## Matching a required volume per atom of MnNi3 (P4/mmm) through the strain along [001] under uniaxial stress

For MnNi3 (P4/mmm), the strain along [001] under uniaxial stress was varied to bring the volume per atom to 10.777 Å³, within 0.004 Å³. Each run was a PET-OMat-S calculation in UPET 0.3.1. Because runs were possible at -1.6, -0.8, 0, +0.8 and +1.6 % only, the search was restricted to this set of settings.

The first setting tried was 0 %, and the result was 10.787 Å³. At this point the value was too high. From physics, stretching a crystal usually gives it more volume. Following this, −1.6 % was run next and gave 10.744 Å³. Since the target fell between the values at −1.6 % and 0 %, I chose −0.8 %, which lies between them. This gave 10.765 Å³. The results for −0.8 % and 0 %, two neighbouring settings, bracketed 10.777 Å³, but neither was close enough. The search therefore ended without a match. 0 % was the closest, giving 10.787 Å³, and a straight line between the two points crossed the target near −0.36 %.